The search covers 12 crystals that contain sulfur and looks for a minimum direct gap of 1.55 eV within 0.07 eV. Each candidate is calculated in turn with rVV10 in the unnamed plane-wave code. From earlier calculations, the candidates have the following values of mean nearest-neighbour distance:

| candidate | structure | mean nearest-neighbour distance (Å) |
|---|---|---|
| HfS2 | Pa-3 | 2.589 |
| Cu2SO4 | Fddd | 1.623 |
| HfSn3S8 | P-3m1 | 2.602 |
| SnS2 | Ibam | 2.462 |
| PtGeSe2S2 | P2/m | 2.483 |
| Pb3SO6 | Cmcm | 1.908 |
| Pb4TeSeSO | Pm | 2.681 |
| SnS2 | P6_3mc | 2.623 |
| H2C9S2I2N2 | P-1 | 1.427 |
| H2C8SNF3 | P-1 | 1.312 |
| W2TeS3 | P3m1 | 2.502 |
| ZrHf2Se4S2 | Cm | 2.629 |

Within crystals that contain sulfur, candidates with a larger mean nearest-neighbour distance have mostly shown a smaller minimum direct gap in earlier results, which directs the selection.

The first candidate is Pb3SO6, with a minimum direct gap of 2.49 eV.

The result lies above the target, so the search moves to a larger mean nearest-neighbour distance. ZrHf2Se4S2, at 2.629 Å, gives 1.24 eV.

A straight line through the last two results puts the target at a mean nearest-neighbour distance of about 2.450 Å. Of the remaining candidates, SnS2 (Ibam) comes nearest (2.462 Å) and gives 1.58 eV.

This crystal is the match, found after three runs.